We want to find the pressure at which Zr3Hf2O10 (R-3m) has a band gap of 3.91 eV, within 0.01 eV. The runs are done with r2SCAN in VASP. Keep in mind that the geometries come from a PBE relaxation carried out beforehand. Keep in mind that calculations are available only at 0, 2.5, 5, 7.5 and 10 GPa, so the answer has to be one of these settings.

Starting at 7.5 GPa, we find 3.97 eV. Since the result lies above the target and a single run shows no trend, we add a run at 2.5 GPa. It gives 3.91 eV. The result lies within the tolerance, and we are done.